### A wanted minimum direct gap for Ca3Zn6BiAs3P2 (P31m) by adjusting the strain along [11-20] under uniaxial stress

Sought: the strain along [11-20] under uniaxial stress that brings the minimum direct gap of Ca3Zn6BiAs3P2 (P31m) to 1.086 eV, within 0.004 eV. Each run uses HSEsol in VASP. The calculations start from structures already relaxed with PBE. The choice is limited to -1.6, -0.8, 0, +0.8 and +1.6 %, since calculations are possible at these settings and at no others.

A first run at 0 % yields 1.048 eV. The value is too low. One run gives no direction, so the next run is at −0.8 %, giving 1.073 eV. The result moved the right way, though not far enough. At −1.6 %, the next run gives 1.084 eV. This is within the tolerance. The search is complete after three runs.